Which thickness of a film with (11-20) faces gives YSi2 (P6/mmm) a work function of 3.76 eV, within 0.02 eV? Runs with WC in SIESTA 5.4.2 settle it. Before these calculations, each structure was relaxed with PBEsol. Runs are possible only at the following settings: 4.1, 6.1, 8.1 and 10.2 Å.

The search starts at 10.2 Å, with a result of 3.67 eV. Starting at the extreme setting left a value that is too low. Every remaining setting lies on one side. The next run uses 8.1 Å and gives 3.77 eV. Close enough to the target. Search finished after two runs.